**Finding the pressure at which CuPt (R-3m) has the desired volume per atom**

The aim is to find the pressure at which the volume per atom of CuPt (R-3m) comes to 13.796 Å³, within 0.020 Å³. Calculations with MACE-MPA-0 in MACE 0.3.16 are used for this. Only the settings 0, 1.5, 3 and 6 GPa are available for runs.

Starting at 0 GPa, the result is 13.989 Å³. It is known that pressure lowers the volume per atom. With the current value too high, this points to 3 GPa as the next setting, which gives 13.786 Å³. This agrees with the target of 13.796 Å³ within the tolerance. The search stops.